# Determination of the biaxial strain in the (001) plane yielding a specified density for BiSb3Te5Se (R3m)

The question is at which biaxial strain in the (001) plane the density of BiSb3Te5Se (R3m) comes to 6.741 g/cm³, within 0.010 g/cm³. It was answered by calculations with PET-MAD-S 1.6+D3(BJ) using UPET. Runs are restricted to the settings -3, -2, -1 and 0 %.

The calculation at 0 %, the first of the series, gave 6.608 g/cm³. Because stretching a crystal usually lowers its density, a value that is too low indicates on which side the next setting should lie. Accordingly, −1 % was tried, with a result of 6.671 g/cm³. By a linear estimate, the target is reached at about −2.1 %. The run at the nearest setting, −2 %, yielded 6.744 g/cm³. This result is within the tolerance, so the search was concluded.